Matching a wanted interlayer binding energy within a set of sheets that contain sulfur

We looked for a crystal with an interlayer binding energy of 0.3691 J/m², within 0.0100 J/m², among 13 sheets that contain sulfur. Each candidate was calculated in turn with PET-OMat-S+D3(BJ) in UPET 0.3.1. For each candidate, the layer spacing was available from previous calculations, as the table shows.

| candidate | form | layer spacing (Å) |
|---|---|---|
| Bi2S3 | parallel, S over S | 10.1281 |
| GeSeS | turned 180°, S over Se | 6.5399 |
| GaInS2 | turned 180°, S over a hollow | 7.8556 |
| GaInSeS | parallel, Se over S | 8.6749 |
| ScGaS3 | parallel, S over a deeper S | 8.9414 |
| ZrS2 | turned 180°, S over a deeper S | 5.7838 |
| WTeS | parallel, S over Te | 7.0432 |
| SiS2 | parallel, S over a deeper S | 5.8178 |
| SnSeS | turned 180°, Se over S | 6.6885 |
| PtSeS | turned 180°, Se over Se | 5.1432 |
| HfSeS | parallel, Se over S | 6.5395 |
| Ga2SeS | turned 180°, S over Se | 8.4170 |
| WS2 | turned 180°, S over W | 6.1601 |

In choosing among the candidates, use was made of earlier results for sheets that contain sulfur: those with a larger layer spacing had mostly shown a lower interlayer binding energy.

A first calculation, for HfSeS, gave an interlayer binding energy of 0.2463 J/m². As the value was below the target, PtSeS was calculated next, having a smaller layer spacing, 5.1432 Å. It gave 0.5323 J/m². By a linear estimate through the last two results, the target lay at a layer spacing of about 5.9400 Å. Of those not yet calculated, SiS2, at 5.8178 Å, came closest. It gave 0.3115 J/m². A straight line through the two most recent results met the target at a layer spacing of about 5.6418 Å. Since ZrS2 came nearest with 5.7838 Å, it was taken next and gave 0.3704 J/m². With this, the crystal in question had been found, and the search concluded.